Calculations with GLLB-SC in GPAW 26.7.0 serve to establish the strain along [0001] under uniaxial stress at which MgZn2CdS4 (P3m1) attains a band gap of 3.219 eV, within 0.005 eV. The crystal structures had been relaxed beforehand with PBEsol. The available runs are restricted to the settings -3, -1.5, 0, +1.5 and +3 %.

The first run, at -3 %, gives 3.229 eV. Because the initial run was made at the extreme setting and its value was too high, the search could continue in one direction only. At 0 % the value is 3.159 eV. Because the target falls between the results for -3 % and 0 %, the calculation is repeated at -1.5 %, between them, giving 3.204 eV. The results for -3 % and -1.5 % enclose the target of 3.219 eV, but both miss it by more than the tolerance, and no other setting lies between them. The best available result is 3.229 eV, for -3 %. A linear estimate puts the target at about -2.4 %.